I sought, among 12 crystals of space group P2_1/c, a crystal with a mean nearest-neighbour distance of 1.930 Å within 0.020 Å. The mean nearest-neighbour distance was computed with r2SCAN in the unnamed plane-wave code, one candidate at a time. The following table shows the mean atomic mass for each candidate, known in advance.

```
candidate	mean atomic mass (u)
TiO2	26.62
ZrGeO4	37.98
CO2	14.67
FeAsSe	69.91
IrSnSe	129.97
Ca2GeO4	30.97
HfTiO4	48.39
HfO2	70.16
ZrO2	41.07
RhP2	54.95
HfNbO4	55.90
LiCoF4	23.64
```

Among crystals of space group P2_1/c, a higher mean atomic mass has mostly gone together with a larger mean nearest-neighbour distance in earlier results, and I let this guide my choice. The search starts with FeAsSe. Its mean nearest-neighbour distance is 2.333 Å. Too high. The next choice is therefore TiO2, with a lower mean atomic mass of 26.62 u. Its result is 1.906 Å. On a linear estimate, the target corresponds to a mean atomic mass of about 29.05 u. Among the candidates not yet tried, Ca2GeO4 is closest with 30.97 u. Its result is 1.911 Å. That matches the target of 1.930 Å, and the search among the crystals is complete.